Calculations with LDA in SIESTA 5.4.2 determine the strain along [001] under uniaxial stress at which the minimum direct gap of YAlGaN3 (Cm) comes to 2.26 eV, within 0.02 eV. All calculations use structures relaxed earlier with PBE. The choice of setting is restricted to -1.5, -0.75, 0, +0.75 and +1.5 %.

The first run, at +1.5 %, gives 2.63 eV. The first run used an extreme setting and gave a value that is too high, which leaves settings on one side only. The next is +0.75 %, giving 2.54 eV.

A linear estimate from the last two runs puts the target near -1.58 %. The closest setting available is -1.5 %, which gives 2.25 eV. The result is within the tolerance, so the search stops here, after three runs.